### Finding the right biaxial strain in the (001) plane for a chosen in-plane stress in YSc2In3N6 (Cm)

The question here is which biaxial strain in the (001) plane brings the in-plane stress of YSc2In3N6 (Cm) to -7.437 GPa, within 0.600 GPa. We answer it with MACE-MPA-0 calculations in MACE. The choice is limited to the settings that can actually be calculated, namely -2.4, -1.2, +1.2 and +2.4 %.

At +2.4 %, the first calculation comes out at 5.609 GPa. With the current value too high, we can use a simple physical fact. More stretching needs more tensile stress. Following this, the search moves to +1.2 % and obtains 3.006 GPa. Drawing a straight line through the last two results puts the target near -3.6 %. We take -2.4 %, the closest setting on offer, and get -7.094 GPa. That is close enough, and the search ends.